Finding a crystal with a specified substitution energy among point defects in crystals that contain scandium

Among 8 point defects in crystals that contain scandium, we seek one with a substitution energy of 1.787 eV within 0.200 eV. The calculations use PET-OMat-S as implemented in UPET 0.3.1, one candidate at a time. The table gives the change in volume per atom of the candidates, taken from earlier calculations.

\begin{tabular}{lrrr}
\hline
candidate & crystal structure & defect & change in volume (\%) \\
\hline
YScInN3 & Imm2 & Al-doped, cell of 30 atoms & -1.54 \\
Sc3ZrN4 & Pm-3m & P-doped, cell of 32 atoms & 3.52 \\
YSc4N5 & R-3m & C-doped, cell of 30 atoms & 0.75 \\
ScAlN2 & P-3m1 & Ti-doped, cell of 48 atoms & -0.88 \\
ScAlO3 & R3c & Sn-doped, cell of 40 atoms & 3.24 \\
YSc2InN4 & I4/mmm & Hf-doped, cell of 32 atoms & -0.04 \\
ScNb3Re2 & Imm2 & Mg-doped, cell of 36 atoms & -0.26 \\
ThSc3As4 & Pm-3m & Sr-doped, cell of 32 atoms & 0.16 \\
\hline
\end{tabular}

Previous results on point defects in crystals that contain scandium indicate that the substitution energy is mostly higher where the change in volume per atom is larger. The search relies on this trend. We start with Ti-doped ScAlN2, which gives 0.223 eV. The result is too low. We therefore pick a crystal with a larger change in volume per atom: Sr-doped ThSc3As4, at 0.16 %. It gives 0.991 eV. By a linear estimate, the target corresponds to a change in volume per atom of about 1.24 %. C-doped YSc4N5, at 0.75 %, is the nearest remaining choice. It yields 3.752 eV. The search ends without a match. The results so far and the search rule place the wanted crystal at a change in volume per atom between 0.16 % and 0.75 %. No untried candidate has a change in volume per atom in that range. The closest result was that of Sr-doped ThSc3As4, at 0.991 eV.